### A target Fermi velocity for VZn3 (Cu3Au type): search over the pressure

The task is set for VZn3 (Cu3Au type). At which pressure does its Fermi velocity come to 3.818 ×10⁵ m/s, within 0.010 ×10⁵ m/s? Calculations with PBEsol in FLEUR are used to answer this. Runs are possible only at 0, 2, 4 and 8 GPa.

The search is started at 0 GPa. The result is 3.719 ×10⁵ m/s. Too low a value was returned by the first run. That run had been made at an extreme setting. For this reason the remaining candidates all lie on one side, and 2 GPa is taken next. The result is 3.768 ×10⁵ m/s. The last two runs are joined by a straight line. It meets the target at about 4.0 GPa. At 4 GPa, the nearest setting, 3.818 ×10⁵ m/s is found. The tolerance is met, so no further runs are needed.